Which of the crystals of space group R3 reaches a target density

Calculations with PBEsol, run in Quantum ESPRESSO, are made one candidate at a time to find which of 11 crystals of space group R3 reaches a density of 6.0 g/cm³, within 0.3 g/cm³.

Already available for all candidates is the mean atomic mass, shown in the table.

| candidate | mean atomic mass (u) |
|---|---|
| BaSrScBiO6 | 57 |
| TiV2RuO6 | 35 |
| GaAu4Pb | 177 |
| TiCr3Si4 | 40 |
| KV2HO6 | 24 |
| NbV3W2C3 | 72 |
| Y2GaInO6 | 46 |
| TiIn3O6 | 49 |
| Ti3Si3N8 | 24 |
| ZnCdSi2O6 | 33 |
| VBe2BO6 | 18 |

Among crystals of space group R3, a higher mean atomic mass mostly goes with a higher density, according to earlier results. The search uses this to choose the next candidate.

The search begins with TiCr3Si4. Its density is 5.3 g/cm³. The value falls short of the target, so the next choice is TiIn3O6, whose mean atomic mass is higher at 49 u. Its result is 6.6 g/cm³. Too high. A lower mean atomic mass should help, so Y2GaInO6 (46 u) comes next and yields 6.0 g/cm³. The result is close enough to 6.0 g/cm³, so this crystal is the one the search was looking for.